Question: at which biaxial strain in the (11-20) plane does the density of Sc3Al2N5 (R-3m) reach 4.134 g/cm³, within 0.010 g/cm³? Answered by calculations with PBE in VASP. Only the settings -1, 0, +1 and +2 % are available for calculation.

At 0 %, the first run gives 4.168 g/cm³. The value is too high. Given that stretching a crystal usually lowers its density, the appropriate next setting is +1 %. The run with +1 % gives 4.105 g/cm³. No setting meets the target. The neighbouring settings 0 % and +1 % give results on either side of 4.134 g/cm³, but neither lies within the tolerance. The closer is +1 %, with 4.105 g/cm³. Linear interpolation between the two results reaches the target at about +0.5 %.